# Screening films that contain gallium for a particular ionisation energy

Among 8 films that contain gallium, the search is for a crystal with an ionisation energy of 4.59 eV, allowing 0.03 eV. Each candidate's ionisation energy is computed in turn with PBE in GPAW 26.7.0. The following table gives the mean nearest-neighbour distance for every candidate, taken from earlier calculations.

```
candidate	crystal structure	film	mean nearest-neighbour distance (Å)
Ga3SbAs2(010)	Imm2	12.6 Å	2.526
LiGaS2(110)	I-42d	8.0 Å	2.293
GaSb(10-10)	wurtzite	7.6 Å	2.649
AlGa2As3(100)	I-4m2	4.1 Å	2.430
GaBAs2(11-20)	P3m1	3.7 Å	2.155
GaBSb2(11-20)	R3m	4.1 Å	2.320
CsRbGa2S4(100)	C2	7.1 Å	2.577
GaAlAs2(11-20)	P3m1	10.1 Å	2.465
```

For films that contain gallium, earlier work suggests a general tendency: where the mean nearest-neighbour distance is larger, the ionisation energy is mostly lower. The search makes use of this. Calculated first, GaAlAs2(11-20) has an ionisation energy of 5.27 eV. Since the value is too high, the next candidate should have a larger mean nearest-neighbour distance. GaSb(10-10), with 2.649 Å, gives 4.59 eV. This crystal fulfils the requirement, and no further candidates need to be examined.